The problem is to find which of 9 crystals of space group P3m1 has a mean nearest-neighbour distance of 2.680 Å, within 0.030 Å. The mean nearest-neighbour distance is calculated with r2SCAN+rVV10 in VASP, for one candidate at a time.

We have at our disposal the mean atomic mass of each candidate, listed in the table below.

```
candidate,mean atomic mass (u)
GePb,139.91
InB3As2N2,40.64
In2B4PN5,31.16
TaNbTeSe3,106.39
Ag2PbAsI,124.95
ScGe2BiTe5,115.24
Zr5TaC4,68.51
ScGaS3,42.17
Pd4SnTe5Se5,105.15
```

Among crystals of space group P3m1, a higher mean atomic mass has mostly gone together with a larger mean nearest-neighbour distance in earlier results. We use this tendency to choose among the candidates.

Starting with ScGaS3, we obtain 2.348 Å.

Too low a value calls for a higher mean atomic mass. The next candidate is Zr5TaC4, at 68.51 u, and it yields 2.247 Å.

For Zr5TaC4, the value moved away from the target rather than toward it. The mean atomic mass is therefore not the only factor, and the search goes on. Since the value is too low, the next candidate should have a higher mean atomic mass. We choose ScGe2BiTe5 (115.24 u), which gives 2.942 Å.

A linear estimate from the last two results places the target near a mean atomic mass of 97.62 u. The closest remaining candidate is Pd4SnTe5Se5, with 105.15 u. It yields 2.676 Å.

The target is met by Pd4SnTe5Se5, at 2.676 Å. In all, four runs were needed.